This part of the data set asks at which shear strain between [11-20] and [1-100] the minimum direct gap of CdTe (wurtzite) reaches 1.539 eV, within 0.005 eV. The answer comes from calculations with HSE06 in the unnamed plane-wave code. Calculations exist at 0, +1.5, +3 and +4.5 %. Settings in between were not run.

The first run, at +4.5 %, gives 1.444 eV.

The first run used a setting at one end of the available range, and its value came out too low. Only settings on one side of it remain, so the next run uses +1.5 %. It gives 1.511 eV.

A linear estimate from the last two runs gives about +0.2 %. The next run is therefore at 0 %, the nearest available setting, and the result is 1.541 eV.

This is within the tolerance, and the search ends after three runs.

The following table gives each of these runs in turn, in the same order as they were carried out.

| strain (%) | minimum direct gap (eV) |
|---|---|
| 4.5 | 1.444 |
| 1.5 | 1.511 |
| 0 | 1.541 |